Crystals of four elements screened by minimum direct gap

The task is to find, among 11 crystals of four elements, one with a minimum direct gap of 1.2 eV, within 0.1 eV. Candidates are calculated one after another with PBE in VASP 6.6.1.

For each candidate, the mean nearest-neighbour distance is available from earlier calculations:

```
candidate           mean nearest-neighbour distance (Å)
AlGaIn2O6 (P-6m2)                                 1.985
NaLaHf2O6 (Amm2)                                  2.141
SrTi2PbO6 (Fm-3m)                                 2.142
Cs2CuAsCl6 (Fm-3m)                                2.779
SrHgPCl (Pmm2)                                    2.755
GaInB2N4 (P-42m)                                  1.758
Cu3AuSO (R3m)                                     1.952
LaAgSO (P3m1)                                     2.423
ZrSn2Pb3O9 (Pmm2)                                 2.154
Ag6BiSbSe6 (R3)                                   2.618
NaLi3C2O6 (C2/m)                                  1.557
```

We can use a trend from earlier results for crystals of four elements: those with a larger mean nearest-neighbour distance mostly show a smaller minimum direct gap.

The search begins with NaLi3C2O6, for which the minimum direct gap is 4.0 eV.

The value is too high. Ag6BiSbSe6, whose mean nearest-neighbour distance is larger at 2.618 Å, comes next and gives 1.2 eV.

The target is met by Ag6BiSbSe6, at 1.2 eV.